The ionisation energy across sheets that contain molybdenum and the choice of a candidate

The aim of this numerical experiment is to find, among 8 sheets that contain molybdenum, one whose ionisation energy is 4.821 eV within 0.200 eV. The ionisation energy is calculated with PBE0@PBE in GPAW, one candidate at a time. The crystal structures were taken from an earlier relaxation with rev-vdW-DF2. The table below gives, for each candidate, the band gap obtained in earlier calculations.

| candidate | form | band gap (eV) |
|---|---|---|
| MoO3 | 2 layers | 4.0 |
| MoS2 | 5 layers | 2.2 |
| MoTeSe | 2 layers | 1.8 |
| WMoS4 | single layer | 3.0 |
| WMoTe4 | single layer | 2.3 |
| WMoTe2Se2 | single layer | 2.4 |
| MoTe2 | 4 layers | 1.8 |
| CdMoTeO6 | single layer | 5.3 |

In earlier results for sheets that contain molybdenum, those with a larger band gap have mostly shown a higher ionisation energy too, and the selection of candidates relies on this. The first candidate is MoO3, for which the ionisation energy comes out as 9.956 eV. Since the result lies above the target, we turn to a crystal with a smaller band gap, namely MoTeSe at 1.8 eV. It gives 4.744 eV. Since the value falls inside the tolerance, the search ends here with this crystal as the one sought.